This search looks for the pressure at which Ti3Al2Mo3C4 (P-3m1) has a volume per atom of 12.30 Å³, within 0.03 Å³. Each run uses r2SCAN in VASP 6.6.1. Runs are available only at 0, 4, 8 and 12 GPa.

The first run, at 12 GPa, gives 11.86 Å³.

So far the result is too low. Because pressure lowers the volume per atom, the search moved to 4 GPa. That run gave 12.28 Å³. This value lies close enough to the target of 12.30 Å³. The search is complete.